## Screening crystals of space group P3m1 for a given minimum optical phonon frequency

Using PBE in VASP 6.6.1, I calculate the minimum optical phonon frequency of one candidate at a time, looking among 10 crystals of space group P3m1 for a value of 21.06 cm⁻¹ within 4.00 cm⁻¹. Each candidate's mean atomic mass is known in advance. The table gives it.

| candidate | mean atomic mass (u) |
|---|---|
| Al2InP3 | 44 |
| LuAlO3 | 50 |
| Cd2HgTe2S | 119 |
| TiAlCu | 46 |
| Be3HgSeS3 | 50 |
| ScGaIn2N4 | 50 |
| Be2HgTe2S | 84 |
| Al3Ga2InN6 | 35 |
| Ga2BiN3 | 65 |
| YGaN2 | 47 |

Guide for the choice: in earlier results for crystals of space group P3m1, crystals with a higher mean atomic mass have mostly had a lower minimum optical phonon frequency.

1. My first run is for Ga2BiN3. The minimum optical phonon frequency is 29.54 cm⁻¹.
2. That is too high, so I turn to a crystal with a higher mean atomic mass: Be2HgTe2S, at 84 u. It gives 25.83 cm⁻¹.
3. Too high. I pick Cd2HgTe2S, with a higher mean atomic mass of 119 u, and get 21.02 cm⁻¹.

This crystal meets the target, which ends the search after three runs.